The question addressed is which strain along [010] under uniaxial stress gives Al2B4Sb2As3P (Cm) a uniaxial stress of 2.3 GPa to within 0.5 GPa. The answer comes from a series of PET-OMat-S calculations in UPET. Runs are possible only at the following settings: -3, -1.5, +1.5 and +3 %.

The search begins at -1.5 %, where the calculation gives -2.5 GPa.

The value obtained so far is too low. Because more stretching needs more tensile stress, the search moves to +1.5 %, which gives 2.1 GPa. Since the result falls inside the tolerance, the search is complete after two runs.